This section seeks the biaxial strain in the (111) plane for which SrSnO3 (cubic perovskite) attains a density of 6.171 g/cm³, allowing a deviation of 0.020 g/cm³. The density is calculated with PBEsol using VASP. Runs were possible at -1.5, 0, +1.5 and +3 % only, and the discussion below is confined to these settings.

Beginning at 0 %, the first run returns 6.292 g/cm³. At +3 %, the calculation gives 6.056 g/cm³. This setting was selected because the preceding value was too high and because stretching a crystal usually lowers its density.

The straight line defined by the last two results crosses the target at roughly +1.5 %. The run at +1.5 %, the nearest setting, gives 6.175 g/cm³. This lies within the tolerance, and the search therefore ends after three runs.